Among 11 crystals that contain phosphorus, one with a formation energy of -0.39 eV/atom within 0.08 eV/atom is sought. The calculations use PBE in Quantum ESPRESSO, one candidate at a time. Each candidate comes with a known mean atomic mass, listed here.

| candidate | structure | mean atomic mass (u) |
|---|---|---|
| Cd3BiP | Cmme | 115 |
| GaIn4As3P2 | R3m | 82 |
| K4Li2AsP | Amm2 | 35 |
| CuPSe2 | R3m | 63 |
| GaP | Pa-3 | 50 |
| LiMoP2O8 | P2_1/c | 24 |
| KNiP3O9 | R3 | 24 |
| GaIn7As4P4 | Pmm2 | 81 |
| Al2AsP | Pmmn | 40 |
| In3SbP2 | Imm2 | 88 |
| Al2Ga3As4P | R3m | 59 |

Earlier results for crystals that contain phosphorus show that those with a higher mean atomic mass mostly have a higher formation energy. This guides the choice among the candidates.

1. Starting with CuPSe2, the calculation gives 0.02 eV/atom.
2. Since the result is above the target, GaP is chosen next for its lower mean atomic mass of 50 u. Its result is -0.26 eV/atom.
3. Joining the last two results by a straight line gives a mean atomic mass of about 44 u. Al2AsP, with 40 u, is nearest among those left and yields -0.27 eV/atom.
4. Too high. Next is K4Li2AsP, whose mean atomic mass of 35 u is lower, with a result of -0.43 eV/atom.

The search is complete after four runs, since this crystal meets the target.